Among 13 crystals that contain nitrogen, one with a mean nearest-neighbour distance of 2.5365 Å (tolerance 0.0300 Å) is sought. Each candidate is calculated separately, PET-OMat-S in UPET 0.3.1. Each candidate's mean atomic mass is known in advance, as follows:

| candidate | structure | mean atomic mass (u) |
|---|---|---|
| TiSiN2O | P2_1 | 24.0 |
| ScZrHf2N | Cmcm | 101.4 |
| VMo3N4 | P-3m1 | 49.4 |
| Lu3InN | Pm-3m | 130.7 |
| Hf4SiN3 | P6_3/mmc | 98.0 |
| ScMoN3 | P4mm | 36.6 |
| AlGaIn10N12 | I-42m | 58.9 |
| V2CN | P4/mmm | 32.0 |
| CaN2 | I4/mmm | 22.7 |
| SrMgZnN2 | P2/c | 41.1 |
| Ti2VN3 | I4/mmm | 31.4 |
| Ta3Nb2VN6 | P-6 | 72.0 |
| YGaIn2N4 | Cm | 55.5 |

Earlier results for crystals that contain nitrogen show that those with a higher mean atomic mass mostly have a larger mean nearest-neighbour distance. This guides the choice of the next candidate.

The search starts at Ti2VN3, which gives a mean nearest-neighbour distance of 2.0711 Å.

Below target. Next is Hf4SiN3, with a higher mean atomic mass of 98.0 u: 2.3193 Å.

To bring the value up, Lu3InN is chosen for its higher mean atomic mass (130.7 u). Result: 2.5345 Å.

The result is close enough to 2.5365 Å, and the search ends with this crystal.